Which of these 11 films with (0001) faces has a surface energy of 2.00 J/m², within 0.08 J/m²? We calculate the surface energy for one candidate at a time, using PET-OMat-S in UPET 0.3.1.

Before we start, it helps to look at the mean nearest-neighbour distance of each candidate. These values come from earlier calculations:

| candidate | crystal structure | film | mean nearest-neighbour distance (Å) |
|---|---|---|---|
| ReW3(0001) | R-3m | 5.4 Å | 2.55 |
| Ti(0001) | P6/mmm | 9.3 Å | 2.65 |
| Ag(0001) | R-3m | 21.8 Å | 2.93 |
| Pt2Bi3Sb(0001) | R-3 | 4.0 Å | 2.89 |
| In3Cd(0001) | P6_3/mmc | 10.8 Å | 3.29 |
| CuAu2(0001) | P-3m1 | 13.3 Å | 2.67 |
| TiGe(0001) | P6_3/mmc | 10.1 Å | 2.52 |
| Ti3Sn(0001) | P6_3/mmc | 7.1 Å | 2.87 |
| ZnSnO3(0001) | R-3 | 19.1 Å | 2.03 |
| Mn3Ir(0001) | P6_3/mmc | 8.1 Å | 2.46 |
| SiO2(0001) | P3_121 | 9.1 Å | 1.60 |

For films with (0001) faces, a larger mean nearest-neighbour distance mostly goes with a lower surface energy, as earlier results show. That helps us decide which candidate to try. The first candidate is Mn3Ir(0001), which gives 2.45 J/m². We are above the target, which points to a larger mean nearest-neighbour distance. The next candidate is CuAu2(0001), with a mean nearest-neighbour distance of 2.67 Å, and it gives 0.62 J/m². A straight line through the last two results puts the target at a mean nearest-neighbour distance of about 2.51 Å. Of the crystals left, TiGe(0001) comes nearest, with 2.52 Å, and it gives 1.15 J/m². Here the search comes to an end without a hit. To see why, look at the range: based on what we have computed and the rule behind the search, the mean nearest-neighbour distance should sit between 2.46 Å and 2.52 Å. Every candidate still left lies outside it. Of the crystals we did compute, Mn3Ir(0001) came closest, with 2.45 J/m².